**Target birefringence for BeSe (zinc blende) and the strain along [111] under uniaxial stress that yields it**

This entry searches for the strain along [111] under uniaxial stress at which BeSe (zinc blende) has a birefringence of -0.022, within 0.002. All runs use PBEsol in VASP. Runs are available only at -3.6, -2.4, -1.2 and 0 %.

The first run is at -2.4 %. It gives -0.019.

The value is above the target. With one run the direction is not known, so the second run is at -1.2 %. Result: -0.010.

The last step moved away from the target. A run on the other side, at -3.6 %, gives -0.027.

The search ends without a match. -3.6 % and -2.4 % are neighbours, and -0.022 falls between their results. Neither is close enough. Closest: -2.4 % at -0.019. Linear interpolation puts the target near -2.8 %.